**Which biaxial strain in the (11-20) plane gives ScGaN2 (P3m1) the wanted minimum direct gap**

I want to know at which biaxial strain in the (11-20) plane the minimum direct gap of ScGaN2 (P3m1) reaches 3.48 eV, within 0.03 eV. I answer this with GLLB-SC calculations in GPAW. I used structures relaxed with PBE as input for these calculations. The available runs cover 0, +1, +2 and +3 % and nothing in between.

My first calculation is at 0 %. It gives 3.64 eV.

My first run used a setting at one end of the available range, and the value came out too high. That left only the settings on one side. I ran +1 % next, and it gave 3.48 eV. This result meets the target within the tolerance, and two runs were enough.